The question here is at which strain along [100] under uniaxial stress the mean nearest-neighbour distance of AlGa2InAs4 (P-4m2) reaches 2.4485 Å, within 0.0010 Å. We answer it with PET-OMAD-S+D3(BJ) calculations in UPET. Calculations are possible at -3.6, -2.4, -1.2 and 0 %, and at no other settings.

Our first setting is -2.4 %, which gives 2.4449 Å.

We know that stretching a crystal usually moves its atoms apart. With the current value too low, the workflow steps to -1.2 % and obtains 2.4516 Å.

Neither -2.4 % nor -1.2 % gives a result within the tolerance, although the target 2.4485 Å lies between them and no setting sits in between. We report -1.2 % as the closest, with 2.4516 Å. Drawing a straight line between the two results suggests the target would be reached near -1.8 %.